Task: find which of 8 crystals that contain selenium has a volume per atom of 18.1 Å³, within 0.5 Å³. The volume per atom is calculated for one candidate at a time with PET-OMat-S in UPET. Each candidate is listed with its known mean atomic mass:

```
candidate           mean atomic mass (u)
Be4SeS3 (P-43m)                       26
Cu2GeSe2S (Cmc2_1)                    65
Fe2Te3Se (Pm)                         96
Pb2Se3S (R-3m)                       114
V4SeS7 (R3m)                          42
Rb3TaSe4 (I-42m)                      94
TbSe (rock salt)                     119
Cd4TeSeS2 (P3m1)                      90
```

Earlier results for crystals that contain selenium indicate that those with a higher mean atomic mass mostly have a larger volume per atom, and the search uses this.

Run 1: Be4SeS3, giving 15.2 Å³.

To raise the result, V4SeS7 is tried, with a higher mean atomic mass of 42 u. It gives 17.9 Å³.

With this crystal the target 18.1 Å³ is met, and the search ends after two runs.